# Screening of crystals of space group C2 for a target minimum direct gap

The task was to find which of 14 crystals of space group C2 has a minimum direct gap of 3.4 eV, within 0.1 eV. The minimum direct gap was calculated for one candidate at a time with PW91 in GPAW 26.7.0. Before these calculations, all structures were relaxed with PBEsol. The table below gives the known mean atomic mass for every candidate.

<table>
<tr><th>candidate</th><th>mean atomic mass (u)</th></tr>
<tr><td>Hf3Si3N8</td><td>52.27</td></tr>
<tr><td>HfTiSe2S2</td><td>74.74</td></tr>
<tr><td>Si3Ge3N8</td><td>29.59</td></tr>
<tr><td>Si2GeSnO8</td><td>31.29</td></tr>
<tr><td>Si2GePbO8</td><td>38.67</td></tr>
<tr><td>Ge2Se3S</td><td>69.04</td></tr>
<tr><td>Hf3GeO8</td><td>61.34</td></tr>
<tr><td>Sn2Se3S</td><td>84.40</td></tr>
<tr><td>Ti3GeO8</td><td>28.69</td></tr>
<tr><td>ZrTi2O6</td><td>31.44</td></tr>
<tr><td>HfSnSe2S2</td><td>86.54</td></tr>
<tr><td>Sc4Te3Se3</td><td>79.95</td></tr>
<tr><td>Al2CdTe2Se2</td><td>82.79</td></tr>
<tr><td>LaScSi2O7</td><td>32.00</td></tr>
</table>

The choice was guided by earlier results for crystals of space group C2, among which a higher mean atomic mass mostly went with a smaller minimum direct gap.

The initial candidate, Sc4Te3Se3, yielded a minimum direct gap of 0.8 eV. With the result too low, the search moved to a lower mean atomic mass: Si2GePbO8 (38.67 u), which gave 2.0 eV. To bring the value up, a lower mean atomic mass was needed. Ti3GeO8, at 28.69 u, was calculated and returned 3.5 eV. This crystal matched the requirement, and the search ended after three runs.